Of 17 crystals that contain aluminium, we looked for one with a mean nearest-neighbour distance of 1.9867 Å to within 0.0300 Å, calculating the mean nearest-neighbour distance with PET-OMat-S in UPET for one candidate at a time.

Below is the mean atomic mass of each candidate, which was known before the search.

```
candidate      structure  mean atomic mass (u)
AlGa3In2SbAs5         Cm                    80
Al2Cu5Pt            R-3m                    71
Al2FeRh          Heusler                    53
AlCoNi2             R-3m                    51
AlCuSe2            I-42d                    62
Al2Fe6Si3Sn         P3m1                    49
Al3InSb3As           R3m                    79
NbAl3Ni2          P4/mmm                    49
Nb3AlCo8             R3m                    65
Al5CoNi3Ru          Amm2                    47
AlGa2In3Te6           Cm                   106
NbAl2             P6_222                    49
AlGaCo2Cu2As2         Pm                    61
Al2Co2Ag            R-3m                    56
ScAl2N3            I-4m2                    23
Al2Ga3Sb3As2          Cm                    78
AlGa2PN2            P3m1                    38
```

Earlier results for crystals that contain aluminium showed that those with a higher mean atomic mass mostly had a larger mean nearest-neighbour distance, and this guided the choice.

The first candidate was AlGa3In2SbAs5, with a mean nearest-neighbour distance of 2.5474 Å.

The result was above the target, so AlGa2PN2 came next, at a lower mean atomic mass of 38 u. It gave 2.0053 Å.

This was the crystal being looked for, and the search ended there.